Here we search among crystals. There are 12 crystals that contain scandium to choose from. We want a mean nearest-neighbour distance of 2.850 Å (within 0.030 Å). Each calculation uses the unnamed code with PBEsol and covers one candidate. Below is the known mean atomic mass of each candidate.

```
candidate           mean atomic mass (u)
La2LuScO6 (Pm)                        59
ScAl2Ga3As6 (P3m1)                    63
ScRuGe (P-62m)                        73
Y3ScPt4Bi4 (P-43m)                   161
ScHf3Ti4Si8 (Pm)                      62
SrSc2NbO6 (Pmc2_1)                    37
ScSe (NiAs type)                      62
LuScGa2O6 (Cm)                        46
Sc3GaInN5 (Imm2)                      39
LuScV2O8 (I-4m2)                      37
Sc3Ta2N3O4 (I-4m2)                    50
Sc3NbN4 (Pm-3m)                       35
```

We can use a trend seen in crystals that contain scandium. Those with a higher mean atomic mass mostly have a larger mean nearest-neighbour distance. The first candidate is SrSc2NbO6. Its mean nearest-neighbour distance comes out at 2.105 Å. To bring the value up, the next candidate has a higher mean atomic mass: ScRuGe (73 u). The result is 2.579 Å. Since the value is too low, a crystal with a higher mean atomic mass is chosen next. This is Y3ScPt4Bi4, with 161 u, and it gives 2.836 Å. We have found the crystal we were looking for. The search is over.